Biaxial strain in the (0001) plane needed for a given volume per atom in Ge2As2Te5 (P-3m1)

The volume per atom of Ge2As2Te5 (P-3m1) is to be brought to 26.8 Å³, within 0.1 Å³, by varying the biaxial strain in the (0001) plane. Each run is a rev-vdW-DF2 calculation in Quantum ESPRESSO. Only the settings -3, -2, -1 and 0 % are available for runs.

Starting at -1 %, the result is 27.4 Å³. -3 % is chosen next, because the value is too high and stretching a crystal usually gives it more volume. It gives 26.9 Å³. That is within the tolerance. The search stops here, after two runs.